# Matching a wanted ionisation energy within films that contain selenium

This part records a search among 9 films that contain selenium for an ionisation energy of 4.237 eV, within 0.050 eV. Each candidate was calculated on its own with r2SCAN in VASP.

Each candidate's band gap is known from earlier calculations and is given in the following table.

| candidate | crystal structure | film | band gap (eV) |
|---|---|---|---|
| Pb5SeS4(100) | C2/m | 6.2 Å | 0.9 |
| Pb4TeSeS2(100) | C2/m | 14.1 Å | 1.4 |
| Ca3SeS2(11-20) | P-6m2 | 8.0 Å | 2.7 |
| Sn4PbSe5(110) | I4/mmm | 6.0 Å | 1.1 |
| MgHgSe2(11-20) | R3m | 6.4 Å | 1.8 |
| SnPb4Se3S2(11-20) | R-3m | 8.5 Å | 1.2 |
| Pb2SeS(100) | Pmn2_1 | 4.3 Å | 1.9 |
| Mg5Te3Se2(100) | C2/m | 18.3 Å | 1.7 |
| BiSeI(010) | Pnma | 8.5 Å | 2.2 |

Among films that contain selenium, the earlier calculations mostly pair a larger band gap with a higher ionisation energy. I applied this rule only to films that contain selenium when choosing the next candidate.

I started with BiSeI(010), whose ionisation energy came out as 6.118 eV.

The result was above the target, so the next run was Sn4PbSe5(110), with its smaller band gap of 1.1 eV. It gave 4.240 eV.

This crystal is the one I was looking for, so the search ends here.